The target is a maximum zone-centre phonon frequency without LO shift of 640.24 cm⁻¹, within 20.00 cm⁻¹. There are 13 crystals of space group R3m to choose from. Each is calculated in turn with PET-OMat-S in UPET. The table below gives the mean atomic mass of each candidate, which is already known.

```json
[
  {"candidate": "PtGeTeS", "mean atomic mass (u)": 107},
  {"candidate": "NiSnAs2", "mean atomic mass (u)": 82},
  {"candidate": "Sc3HfRu8", "mean atomic mass (u)": 93},
  {"candidate": "VAlSiC", "mean atomic mass (u)": 30},
  {"candidate": "SrZnTeSe", "mean atomic mass (u)": 90},
  {"candidate": "Ga7Sb2As2P3", "mean atomic mass (u)": 70},
  {"candidate": "Y2Sc4AlN7", "mean atomic mass (u)": 34},
  {"candidate": "Ni2Cu4Pt", "mean atomic mass (u)": 81},
  {"candidate": "MgHg3SeS3", "mean atomic mass (u)": 100},
  {"candidate": "CoNi2Cu2", "mean atomic mass (u)": 61},
  {"candidate": "AlFeAs2O6", "mean atomic mass (u)": 33},
  {"candidate": "Al2GaB2N5", "mean atomic mass (u)": 22},
  {"candidate": "AgPd3Sn", "mean atomic mass (u)": 109}
]
```

We choose candidates using a trend in earlier results for crystals of space group R3m. In these, the maximum zone-centre phonon frequency without LO shift is mostly lower when the mean atomic mass is higher.

For AgPd3Sn, the first candidate, the calculated maximum zone-centre phonon frequency without LO shift is 191.91 cm⁻¹. The value falls short of the target. CoNi2Cu2, whose mean atomic mass is lower at 61 u, is calculated next. It gives 282.23 cm⁻¹. This is too low, so the next candidate has a lower mean atomic mass: Al2GaB2N5, with 22 u. It gives 1149.09 cm⁻¹. The value exceeds the target. AlFeAs2O6, whose mean atomic mass is higher at 33 u, is calculated next. It gives 755.80 cm⁻¹. A straight line through the last two points suggests a mean atomic mass of about 36 u. The candidate left that comes nearest is Y2Sc4AlN7, with 34 u. It gives 632.27 cm⁻¹. The value fits the target within the tolerance. The search ends after five runs.